**Which of the crystals of two elements has the wanted mean nearest-neighbour distance?**

Among 10 crystals of two elements, we want one whose mean nearest-neighbour distance is 2.8130 Å, within 0.0200 Å. The mean nearest-neighbour distance comes from r2SCAN calculations in VASP 6.6.1, one crystal at a time.

Below is the mean atomic mass of each candidate. These values are already known.

| candidate | mean atomic mass (u) |
|---|---|
| Ga2S3 (Imm2) | 47.1 |
| Bi2Se3 (Pnma) | 131.0 |
| GeO2 (C2/m) | 34.9 |
| Ag2S (P2_12_12_1) | 82.6 |
| Ta3Ga2 (P4/mbm) | 136.5 |
| Si7Ge (R3) | 33.7 |
| LiAu3 (I4/mmm) | 149.5 |
| Sb2O3 (P-3m1) | 58.3 |
| FeNi (WC type) | 57.3 |
| AgRu (CsCl type) | 104.5 |

Earlier results for crystals of two elements show a pattern. Those with a higher mean atomic mass mostly have a larger mean nearest-neighbour distance. This guides our choice.

First we calculate Ga2S3. Its mean nearest-neighbour distance is 2.2492 Å. The result is too low, so we go to a higher mean atomic mass. The next candidate is Ta3Ga2 (mean atomic mass 136.5 u). We get 2.5582 Å. The value is below the target. So the next crystal should have a higher mean atomic mass. LiAu3 has 149.5 u, and it gives 2.8087 Å. This matches the target of 2.8130 Å. The search ends here.